## Adjusting pressure to reach a target density in LaTi2SbO6 (Cm)

A series of PBEsol calculations in VASP 6.6.1 was undertaken to establish the pressure at which the density of LaTi2SbO6 (Cm) lies within 0.1 g/cm³ of 6.3 g/cm³. It should be noted that results can be obtained only at 0, 4, 8 and 16 GPa.

The initial run was made at 0 GPa and produced 6.1 g/cm³. Because pressure raises the density, a value that is too low indicates which side of the range to pursue. The run at 4 GPa was chosen on that basis and yields 6.3 g/cm³. The tolerance is met, and the search is accordingly closed.